Locating the pressure at which LiCl (rock salt) attains a given volume per atom

At what pressure does the volume per atom of LiCl (rock salt) reach 15.337 Å³, within 0.100 Å³? We answer this with r2SCAN calculations in VASP. Runs are limited to 0, 1.5, 3, 4.5 and 6 GPa, and no intermediate settings are available.

A first calculation is made at 0 GPa and gives 16.495 Å³.

So far the value is too high. It is known that pressure lowers the volume per atom. The search therefore moves to 1.5 GPa, which gives 15.861 Å³.

From the last two runs, a linear estimate puts the target at roughly 2.7 GPa. The run at 3 GPa, the nearest available setting, gives 15.376 Å³.

The result is within the tolerance of the target value, so no further runs are needed.